Finding the share of W replaced by Ti that gives W (bcc) the wanted density of states near the Fermi level

At what share of W replaced by Ti does the density of states near the Fermi level of W (bcc) come to 2.170 states/eV per atom, to within 0.080 states/eV per atom? I looked for it with PBEsol, run in VASP 6.6.1. The runs are limited to 0, 25, 50, 75 and 100 %.

At 0 %, the first result is 0.483 states/eV per atom.

My first run sat at the very end of the available settings. Its value came out too low. So the search can only move in one direction. I ran 25 % next. The result is 0.743 states/eV per atom.

Still short of the target, though in the right direction. At 75 % the result is 1.803 states/eV per atom.

From the last two runs, a linear estimate gives about 92 %. The closest available choice is 100 %. The result there is 2.170 states/eV per atom.

This one is within the tolerance. The search is finished.